Electron affinity of CrPSe4 (single layer) as a function of biaxial strain in its plane

For CrPSe4 (single layer), which biaxial strain in its plane gives an electron affinity of 4.96 eV, within 0.01 eV? Each run is an HSE06 calculation in VASP. The crystal structures were relaxed beforehand with a different method, PBEsol. Runs can be made only at 0, +1.5, +3 and +6 %. Settings in between cannot be run.

A first calculation at +1.5 % yields 4.88 eV. The result is below the target. To find the direction, a second run is made at +3 %. Result: 4.91 eV. The last two runs define a straight line. It hits the target near +5.5 %. The run at +6 %, the nearest setting, gives 4.96 eV. The target was 4.96 eV. This result is within the tolerance, so the search ends.